### Searching crystals of space group P-3m1 that contain iridium for a wanted Debye temperature

The question is which of 12 crystals of space group P-3m1 that contain iridium has a Debye temperature of 514.8 K, to within 7.0 K. To answer it, we calculate the Debye temperature candidate by candidate, using PBEsol in VASP 6.6.1. The table below lists the volume per atom for each candidate, taken from earlier calculations.

| candidate | volume per atom (Å³) |
|---|---|
| Ir3Si2 | 14.056 |
| Al3CoIr2 | 12.784 |
| Y3Ag2Ir | 21.503 |
| CuIr | 13.054 |
| Sc3Ag2Ir | 18.142 |
| Al3Co2Ir | 12.072 |
| NaIrS2 | 17.823 |
| Y3AgIr2 | 20.303 |
| KIrS2 | 19.980 |
| IrRu | 13.715 |
| LiIrS2 | 15.564 |
| In3Ir2 | 19.198 |

Earlier results tell us something useful about crystals of space group P-3m1 that contain iridium: when the volume per atom is larger, the Debye temperature is mostly lower. This guides which candidate we pick.

We begin with Y3Ag2Ir, and the result is 245.0 K. To bring the value up, we go to a crystal with a smaller volume per atom: Al3Co2Ir, at 12.072 Å³. This gives 510.1 K. This crystal matches the target of 514.8 K, so we are done after two runs.